Selection of a crystal with a required Debye temperature from crystals of space group Pm

The question addressed here is which of 11 crystals of space group Pm reaches a Debye temperature of 651.9 K, with a tolerance of 9.0 K. It is answered by calculating the Debye temperature with PET-OMAD-S in UPET, candidate by candidate. For each candidate, the mean nearest-neighbour distance is available from earlier work and appears in the table below.

| candidate | mean nearest-neighbour distance (Å) |
|---|---|
| GaInAsP | 2.44 |
| Ga7BN8 | 1.83 |
| Ga3In5Sb5P3 | 2.56 |
| PdPtGe | 2.50 |
| ZrNbPd2Si4 | 2.50 |
| AlIn5As3P3 | 2.52 |
| Sc3Ga3In2N8 | 2.01 |
| Ba4I5Cl3 | 3.23 |
| ZrHf3Si4 | 2.57 |
| AlGa3As2P2 | 2.38 |
| Al7InSb3As2P3 | 2.45 |

Previous results for crystals of space group Pm suggest that the Debye temperature is mostly lower when the mean nearest-neighbour distance is larger, and the candidates are chosen accordingly.

1. The search begins with AlGa3As2P2, for which the calculated Debye temperature is 364.2 K.
2. This lies below the target. With its smaller mean nearest-neighbour distance of 1.83 Å, Ga7BN8 is calculated next and gives 656.9 K.

This lies within the tolerance around the target of 651.9 K, so this crystal is the one sought. The search required two runs.